For Al4GaSb5 (Imm2), which share of Al replaced by In gives a lattice parameter b of 22.423 Å within 0.060 Å? Calculations with PBE+D4 in CP2K 2026.2 decide. Only the settings 0, 25, 50, 75 and 100 % are available for calculation.

At 100 %, the first run gives 22.903 Å. Since the first run already sat at an end of the range and came out too high, every remaining candidate lies on one side of it. Next: 50 %. Result: 22.291 Å. Since the target falls between the results at 50 % and 100 %, the next run is at 75 %, which lies between them. Result: 22.571 Å. Between 50 % and 75 % there is no further setting, and the target of 22.423 Å lies between their results. Neither result is within the tolerance. The best available is 50 %, which gives 22.291 Å. Interpolating linearly gives an estimate of about 62 % for the target.